Among 11 crystals that contain sulfur, a crystal is sought with a minimum direct gap of 1.6 eV, within a tolerance of 0.1 eV. The minimum direct gap of each candidate is calculated in turn with PBEsol+D3(BJ), using GPAW. The geometries were not optimised in this step, having previously been relaxed with PBE+D3(BJ).

Known values of the mean atomic mass for all candidates are collected in the table below.

```
candidate	structure	mean atomic mass (u)
Ga3InS4	P3m1	57
GaS	P6_3/mmc	51
In4Se3S	Pm	91
Sn2SeS3	Pmc2_1	69
SnSeS	P6_3mc	77
Ga4Se3S	Pm	68
Bi2SeS2	Pm	112
In2SeS	Cm	85
Ga4TeSe2S	P3m1	75
As2S3	P-1	49
Sn3SeS5	Cm	66
```

The choice is guided by a trend in earlier results for crystals that contain sulfur: those with a higher mean atomic mass mostly show a smaller minimum direct gap.

For Sn3SeS5, the first candidate, the calculation yields 1.0 eV. Being too low, this value points to a crystal with a lower mean atomic mass. As2S3, with 49 u, is calculated next and gives 1.7 eV. Accordingly, this is the crystal that was looked for, and no further candidates need be examined.